Pressure needed for a target product of resistivity and mean free path in ZnAu (CsCl type)

ZnAu (CsCl type): vary pressure until the product of resistivity and mean free path is 8.062 ×10⁻¹⁶ Ω m² (tolerance 0.030 ×10⁻¹⁶ Ω m²). Calculated with PBEsol using Quantum ESPRESSO. Runs are available only at 0, 5, 10 and 15 GPa.

At 5 GPa: 8.000 ×10⁻¹⁶ Ω m².

To see which way to go from a value that is too low, run at 0 GPa. It gives 8.155 ×10⁻¹⁶ Ω m². The two neighbouring settings 0 GPa and 5 GPa bracket the target of 8.062 ×10⁻¹⁶ Ω m², yet both results are outside the tolerance, so the search stops here. Nearest result: 8.000 ×10⁻¹⁶ Ω m², for 5 GPa. Linear estimate of where the target would be reached: 3.0 GPa.